Picking from crystals of space group C2/m the crystal closest to a target formation energy

Which of these 13 crystals of space group C2/m has a formation energy of -0.489 eV/atom, within 0.090 eV/atom? We find out by calculating one candidate after another with PBE in VASP 6.6.1.

Each candidate with its mean atomic mass, which we already have:

| candidate | mean atomic mass (u) |
|---|---|
| NiSnBi2O8 | 60 |
| Sb2AsNF | 70 |
| Er4InCo2Ge4 | 108 |
| Mn4CdO8 | 35 |
| CaYAgGe | 77 |
| Pb6Te2SeS3 | 139 |
| HfSi3O8 | 33 |
| HfNb3N4 | 64 |
| Sr4NbAsO8 | 46 |
| Y3AlN4 | 44 |
| Ag2SiPbS4 | 72 |
| Mg9ZnCd2O12 | 29 |
| Li2AgBr3 | 60 |

Earlier results on crystals of space group C2/m link the two properties. Where the mean atomic mass is higher, the formation energy is mostly higher as well, and this guides which candidate to try. The first run, for Mn4CdO8, gives -1.590 eV/atom. Too low. So next a crystal with a higher mean atomic mass: CaYAgGe, whose mean atomic mass is 77 u. It gives -0.495 eV/atom. This is the crystal that was sought, with a value matching -0.489 eV/atom.